Which crystal should we pick? The candidates are 15 crystals that contain lithium. The goal is a maximum zone-centre phonon frequency without LO shift of 997.87 cm⁻¹, within 30.00 cm⁻¹. We compute the maximum zone-centre phonon frequency without LO shift of each candidate separately, with PBEsol in GPAW. Below is the known mean atomic mass of each candidate.

```
candidate,structure,mean atomic mass (u)
LiInSe2,P3m1,70
Li6BiAs,P4/mmm,41
LiMg2AlSe4,I-42m,50
NaLi3H4,Pmmm,6
Li6ZnS4,P6_3mc,21
Li2GaAu,F-43m,70
LiSnBi,half-Heusler,112
LiAlH4,I4_1/a,6
Li2InCd,F-43m,60
LiAlS2,Pmmm,25
CaLi4MgSi2,R3m,19
Li2InIr,F-43m,80
Li2Ag,P6/mmm,41
NaLiH2,P4/mmm,8
LiScTeS,Pmm2,53
```

Here a rule from crystals that contain lithium helps. As the mean atomic mass goes up, the maximum zone-centre phonon frequency without LO shift mostly goes down in these crystals. We choose accordingly.

First up: LiMg2AlSe4. We get a maximum zone-centre phonon frequency without LO shift of 358.11 cm⁻¹. With the result below the target, the search moved to NaLi3H4, whose mean atomic mass is lower at 6 u, and obtained 1134.85 cm⁻¹. Draw a straight line through the last two results. It puts the target at a mean atomic mass of about 14 u. Of the candidates left, CaLi4MgSi2 comes nearest, at 19 u. It gives 406.89 cm⁻¹. Fit a straight line to the last two points. The target falls at a mean atomic mass of roughly 8 u. We pick NaLiH2 (8 u), the nearest one left. We get 1012.10 cm⁻¹. So this is the crystal that matches the target of 997.87 cm⁻¹. The search ends.